### Controlling the band gap of Al2CS (R3m) by biaxial strain in the (0001) plane

Calculations with r2SCAN+D3(BJ) in GPAW serve to find the biaxial strain in the (0001) plane that brings the band gap of Al2CS (R3m) to 0.99 eV, to within 0.01 eV. Geometries come from a separate, earlier relaxation with PBE. Calculations are available only at -3.6, -2.4, -1.2 and 0 %, so the answer must be chosen from these settings.

Starting at 0 % gives 1.26 eV. A value above the target at the extreme first setting leaves only the settings on one side. Of these, -2.4 % comes next and yields 1.10 eV. A linear estimate places the target at about -4.1 %. At -3.6 %, the nearest available setting, the result is 0.99 eV. With this result inside the tolerance, the search stops.